Selecting from crystals that contain gallium by minimum direct gap

For 12 crystals that contain gallium, the question is which one has a minimum direct gap of 2.8 eV, give or take 0.1 eV. The minimum direct gap of each candidate is calculated in turn with PBEsol in Quantum ESPRESSO. Before these calculations, the crystal structures had been relaxed with PBE.

The mean atomic mass is already known for every candidate and is listed below.

```
candidate	structure	mean atomic mass (u)
Y5GaN6	Cm	49.86
AlGa2N3	P3m1	34.74
GaInN2	P3m1	53.14
MgAlGaO4	R3m	26.43
Al2GaInSb4	P-4m2	90.69
Sc4GaN5	R-3m	31.96
Ga2AsP	P-4m2	61.34
Al3GaIn2N6	Cm	38.70
AlGaCdS4	P2	48.19
Ga8As7P	Pm	69.58
GaN	wurtzite	41.87
GaAlP2	P-4m2	39.66
```

Within crystals that contain gallium, earlier results point to a smaller minimum direct gap for those with a higher mean atomic mass, in most cases. This serves as a guide in the search.

Starting with Al3GaIn2N6, the calculation gives 1.5 eV. The result falls short of the target. Moving to a lower mean atomic mass, the next candidate is MgAlGaO4 (26.43 u), which gives 2.7 eV. The search ends here, since this crystal meets the target of 2.8 eV.